# Finding a crystal with a chosen minimum direct gap among crystals of space group P3m1

Among 10 crystals of space group P3m1, we are looking for one whose minimum direct gap is 1.38 eV, to within 0.05 eV. Each candidate is calculated in turn with optB88-vdW in SIESTA. The atomic positions and cell shapes were relaxed in advance, using PBEsol.

The table below lists the mean atomic mass of each candidate, which is already known.

```
candidate      mean atomic mass (u)
TiSiC2                           25
Zn3HgSeS3                        71
MgZnPI                           62
GaIn2P3                          65
Sr4AlGa3Si4H4                    44
YScInN3                          48
Sc3Ga2InN6                       39
MgCd2SeS2                        65
Al3Ga3As4P2                      54
Al2GaN3                          28
```

When choosing among crystals of space group P3m1, it helps that a higher mean atomic mass has mostly gone with a smaller minimum direct gap in earlier results for such crystals. We let this guide the search. First up is Zn3HgSeS3. Its minimum direct gap is 1.00 eV. That is too low, so next we take a crystal with a lower mean atomic mass: MgZnPI, whose mean atomic mass is 62 u. It gives 0.94 eV. MgZnPI did not behave as the rule of thumb suggested: its result moved away from the target. So the mean atomic mass is not the whole story, and we keep searching. We are too low, which points to a crystal with a lower mean atomic mass. With 54 u, Al3Ga3As4P2 fits, and it gives 1.10 eV. Drawing a straight line through the last two results, we expect the target near a mean atomic mass of 40 u. The closest remaining candidate is Sc3Ga2InN6, at 39 u, which gives 1.35 eV. This is the crystal we were looking for.